Target: a volume per atom of 9.50 Å³ (tolerance 0.02 Å³) for LiCo3O6 (C2/m), to be reached by adjusting the biaxial strain in the (001) plane. Method vdW-DF-C09, code SIESTA. No settings other than -2, -1, 0, +1 and +2 % can be run.

Starting at 0 % gives 9.60 Å³.

Value too high. The correction follows from the fact that stretching a crystal usually gives it more volume, so -1 % is run next and gives 9.49 Å³.

This matches the target within tolerance. Two runs in total.